# Searching crystals that contain magnesium for a chosen band gap

The question is which of 11 crystals that contain magnesium has a band gap of 1.60 eV, within 0.10 eV. The band gap is calculated for one candidate at a time with B3LYP in VASP. Relaxation of the structures was done separately, with PBEsol. Already known for all candidates is the mean atomic mass. It appears in the table.

```
candidate,mean atomic mass (u)
Mg2ZrSnO6 (Fm-3m),35.45
MgTiO3 (R3m),24.03
MgGa2O4 (spinel),32.54
MgGaSe2I (P2/m),75.77
CaMg2Bi2 (P-3m1),101.33
MgS (P6_3mc),28.18
MgV2O6 (C2/m),24.69
MgAlSe2I (P2/m),67.23
MgGeO2 (Pm),32.23
MgInSe2I (P2/m),84.79
MgSc2GeO6 (P4/mmm),28.28
```

Earlier results for crystals that contain magnesium show a trend. Those with a higher mean atomic mass mostly have a smaller band gap. This guides the choice of candidate. The calculation for Mg2ZrSnO6 comes first. Its band gap is 2.69 eV. This is above the target. The next candidate should have a higher mean atomic mass. The choice is MgAlSe2I (67.23 u), which gives 2.39 eV. The target is lower. Hence MgInSe2I is tried, whose mean atomic mass is higher at 84.79 u. Its value is 1.66 eV. With this result the search is complete after three runs. This crystal is the answer.